**Crystals of three elements with a given longitudinal speed of sound**

Which of 12 crystals of three elements has a longitudinal speed of sound of 5.5 km/s, within 0.2 km/s? The longitudinal speed of sound is calculated for one candidate at a time with PET-OMAD-S in UPET 0.3.1.

The mean atomic mass of each candidate is already known:

| candidate | mean atomic mass (u) |
|---|---|
| SrCaSi4 (P2/c) | 40.0 |
| GaAlN2 (P-4m2) | 31.2 |
| TiNbB4 (P6/mmm) | 30.7 |
| SiSnC2 (P3m1) | 42.7 |
| TiRu6Mo (P4/mmm) | 93.8 |
| InPt5P (P4/mmm) | 160.2 |
| ZnNiAu2 (P4/mmm) | 129.5 |
| Zn2BeS3 (P3m1) | 39.3 |
| LiBe2Ge2 (P4/nmm) | 34.0 |
| KMgSb (P4/nmm) | 61.7 |
| AlCuW (Imma) | 91.5 |
| Ba4Te3Se (Pm-3m) | 126.4 |

Among crystals of three elements, a higher mean atomic mass has mostly gone with a lower longitudinal speed of sound in earlier results. The choice of candidates follows this rule.

The first calculation, of SrCaSi4, yields 5.8 km/s. The value is too high. SiSnC2 is calculated next, because its mean atomic mass of 42.7 u is higher. The result is 7.5 km/s. With SiSnC2 the result moved away from the target, so mean atomic mass is an imperfect guide. To lower the result, AlCuW, with a higher mean atomic mass of 91.5 u, is calculated next: 5.4 km/s. This crystal meets the criterion, and the search concludes after three runs.